One candidate at a time, the volume per atom of 9 crystals that contain zinc is calculated with SevenNet-0 in SevenNet until one lies within 0.090 Å³ of 28.308 Å³.

The table below lists the mean atomic mass, already known, for each candidate.

```
candidate,mean atomic mass (u)
TiZn2 (P6_3/mmc),59.5
ZnCd3Se4 (Cm),89.8
ZnSn4O5 (R-3m),62.0
Nd2ZnO4 (I4/mmm),59.7
V2Zn2O7 (C2/m),31.3
MgSc4ZnN4F4 (F-43m),28.7
MgZn2CdO4 (P1),41.4
ZnCdSnO4 (Imma),51.5
MgZnFe2F10 (C2),28.0
```

Earlier results for crystals that contain zinc show that those with a higher mean atomic mass mostly have a larger volume per atom, and this guides the choice.

1. The search opens with MgZn2CdO4, which gives 14.060 Å³.
2. Since the result is below the target, the next candidate has a higher mean atomic mass. The choice is ZnCd3Se4 (89.8 u), which gives 28.322 Å³.

The target of 28.308 Å³ is met by ZnCd3Se4, at 28.322 Å³, after two runs.